Using HSE06@PBE in GPAW 26.7.0, we determined the biaxial strain in the (001) plane required for the band gap of Ga4TeSe2S (Cm) to equal 0.78 eV within 0.01 eV. The structures were not relaxed in this step but had already been optimised with rev-vdW-DF2. Runs are available at -2.4, -1.2, 0, +1.2 and +2.4 % and at no other settings.

At 0 %, the initial run gave a value of 0.93 eV. The value is too high, and one point alone does not indicate the direction of the trend. A second run at +2.4 % gave 1.06 eV. A straight line through the last two points reaches the target at about -2.8 %. The nearest available setting is -2.4 %, which gave 0.79 eV. The result is within the tolerance, and no further runs were needed. In total the search took three runs.